# Screening crystals of space group Cm for a target minimum direct gap

Which of these 13 crystals of space group Cm has a minimum direct gap of 0.7 eV, within 0.1 eV? I calculated the minimum direct gap one candidate at a time with r2SCAN+D3(BJ) in VASP 6.6.1.

Earlier calculations give the formation energy of every candidate, listed below.

| candidate | formation energy (eV/atom) |
|---|---|
| Al4Se3S | -0.87 |
| MgSn5O6 | -1.61 |
| GeSnBi4Te8 | -0.22 |
| Zr2Se3S | -1.65 |
| Ga4Se3S | -0.71 |
| InBi2SbTe6 | -0.26 |
| NbReMoS6 | -1.06 |
| In4Se3S | -0.68 |
| Mo4Te2SeS5 | -0.81 |
| Bi2Sb2Te5S | -0.23 |
| Zr2Hf3SeS9 | -1.85 |
| Sb4Te3Se3 | -0.22 |
| Sn2Se3S | -0.47 |

Guide for the choice: in earlier results for crystals of space group Cm, those with a higher formation energy mostly have a smaller minimum direct gap.

I started with GeSnBi4Te8, which gives a minimum direct gap of 0.3 eV.

That's too low, so next is a crystal with a lower formation energy: In4Se3S, at -0.68 eV/atom. It gives 0.9 eV.

The last two results, joined by a straight line, point to a formation energy of about -0.53 eV/atom. Among the candidates left, Sn2Se3S is nearest, with -0.47 eV/atom, and gives 1.3 eV.

Against the rule of thumb, Sn2Se3S moved away from the target. Formation energy is a guide, not the whole story. We're above the target, so we pick Bi2Sb2Te5S, whose formation energy of -0.23 eV/atom is higher. That gives 0.4 eV.

A linear estimate from the two most recent results suggests a formation energy of approximately -0.31 eV/atom. The nearest remaining candidate is InBi2SbTe6, with -0.26 eV/atom, which yields 0.7 eV.

That is the one. Finished after five runs.